# Searching crystals that contain arsenic for a given minimum direct gap

We seek, among 12 crystals that contain arsenic, one with a minimum direct gap of 0.797 eV (tolerance 0.050 eV). Candidates are calculated one by one with r2SCAN+D3(BJ) in VASP. The geometries used here come from relaxations with PBE. For every candidate the mean atomic mass is known in advance:

| candidate | mean atomic mass (u) |
|---|---|
| AlInSbAs (Pmm2) | 85 |
| Ga5As4P (R3m) | 68 |
| Al4SbAs3 (Cm) | 57 |
| In3AsP2 (C222) | 80 |
| Ga4SbAs3 (I-42m) | 78 |
| AlIn2AsP2 (P3m1) | 66 |
| Al2BAsN4 (Pm) | 24 |
| LiGaAsCl (I2_12_12_1) | 47 |
| Ga3SbAsP (Cm) | 73 |
| GaInAsP (Pmm2) | 73 |
| Na3AsP2H18 (P-3m1) | 9 |
| AlGaIn2As4 (P3m1) | 78 |

In earlier results for crystals that contain arsenic, the mean atomic mass and minimum direct gap mostly move in opposite directions, a higher mean atomic mass going with a smaller minimum direct gap. This shapes the choice. We begin with LiGaAsCl, which gives 1.485 eV. Above target, so the next candidate has a higher mean atomic mass. This is Ga5As4P, at 68 u, giving 0.811 eV. That is close enough to the target, so this crystal is the answer.